# Screening crystals that contain aluminium for a target density

To find which of 11 crystals that contain aluminium reaches a density of 16.231 g/cm³ (within 0.500 g/cm³), candidates were run one by one with AM05 in VASP 6.6.1. Each candidate's mean atomic mass is available beforehand, as listed here.

```
candidate      structure  mean atomic mass (u)
HfAl2SnO6         P4/mmm                 44.72
AlGa2InSb2AsP         Cm                 78.83
Sc2AlC2           I4/mmm                 28.18
TaAlPt2           P4/mmm                149.52
AlPb2SbO6         P4/mmm                 65.91
AlRh           CsCl type                 64.95
TaAlIr2           P4/mmm                148.09
Sc2AlInO6             R3                 32.77
TaAl2               Cmmm                 78.30
Al2Ga2InP5          Imm2                 46.31
AlN            rock salt                 20.49
```

Within crystals that contain aluminium, the mean atomic mass and the density have tended to rise together: those with a higher mean atomic mass mostly have a higher density. This informs the choice. Run 1: Al2Ga2InP5, with 3.612 g/cm³. With the result too low, the search moves to TaAlPt2, whose mean atomic mass is 149.52 u, a higher value. It yields 16.573 g/cm³. The crystal meets the requirement, so no further candidates are checked. Total: two runs.